We want to find the biaxial strain in its plane at which GaInSe2 (single layer) has a mean nearest-neighbour distance of 2.577 Å, to within 0.002 Å, using PBE in VASP. Only the settings -1.5, -0.75, 0, +0.75 and +1.5 % are available for runs, so the search is limited to these.

At +0.75 %, the first calculation yields 2.602 Å. Our current value is too high. Physics points the way here: stretching a crystal usually moves its atoms apart. Following that, we moved to -0.75 % and obtained 2.586 Å. Fitting a straight line through the two most recent results gives about -1.59 %, and the nearest setting, -1.5 %, yields 2.578 Å. With that, the result sits within the tolerance of the target, and the search closes after three runs.